Finding the share of S replaced by Se that gives TaCu3S4 (P-43m) its target band gap

This search fixes the share of S replaced by Se for which TaCu3S4 (P-43m) reaches a band gap of 1.867 eV, give or take 0.020 eV. Calculations: LDA, Quantum ESPRESSO. We take structures that were relaxed beforehand with PBE, not with the method of these calculations. The setup allows runs at 0, 25, 50, 75 and 100 % and at no other settings.

Starting point 100 %. Result: 1.546 eV. Since the first run already uses an extreme setting and its value is too low, the search can only move one way. 75 % is next and gives 1.578 eV.

The trend is right but the step too small. We push on to 25 % and obtain 1.750 eV. We continue in the same direction, to 0 %, since the last step falls short. Result: 1.854 eV. The result falls within the tolerance, and the search ends.